To see where the lattice parameter b of TaNbO5 (Pm) comes to 3.848 Å within 0.001 Å, I varied the pressure and calculated each case with r2SCAN in VASP. Runs are possible only at 0, 1.5, 3, 4.5 and 6 GPa.

At 0 GPa, the first result was 3.858 Å. The last result was too high, and since pressure usually shortens the lattice parameters, 1.5 GPa was the sensible next setting. That run gave 3.850 Å. That moved toward the target, though not enough. I continued to 3 GPa and got 3.843 Å. I could not find a setting within the tolerance. The target, 3.848 Å, lies between what I got for 1.5 GPa and for 3 GPa, which are next to each other in the list. 1.5 GPa is closer, with 3.850 Å, and linear interpolation suggests the target would be reached near 1.9 GPa.

I have put all of these runs in a table below, in the order they were done.

```
pressure (GPa)  b (Å)
0               3.858
1.5             3.850
3               3.843
```